**Mg4CdO5 (Immm): mean nearest-neighbour distance against pressure**

This search varies the pressure for Mg4CdO5 (Immm). The target is a mean nearest-neighbour distance of 2.072 Å, give or take 0.002 Å. The calculations use PBEsol in VASP 6.6.1. Runs are possible only at 0, 2, 4 and 8 GPa.

We start at 0 GPa. The result is 2.102 Å. The current value is too high. The next setting follows from physics, because pressure usually brings the atoms closer together. We choose 2 GPa. It yields 2.094 Å. A straight line through the two latest points suggests 7.5 GPa. Running at 8 GPa, as close as the settings allow, gives 2.071 Å. This is close enough to the target of 2.072 Å. The search is complete.

The table gives each run in the sequence in which it was done.

```
pressure (GPa)  mean nearest-neighbour distance (Å)
0                                             2.102
2                                             2.094
8                                             2.071
```